Looking for the strain along [1-100] under uniaxial stress that puts the minimum direct gap of MoS2 (R3m) at 1.67 eV to within 0.01 eV, using rVV10 calculations in VASP 6.6.1. The available settings are limited to -2, -1, 0, +1 and +2 %, and the answer must be sought among these.

We started at 0 % and got 1.61 eV.
That falls short, but one run isn't enough to pick a direction. At -2 % we get 1.67 eV.
This falls within the tolerance of the target, and the search ends after two runs.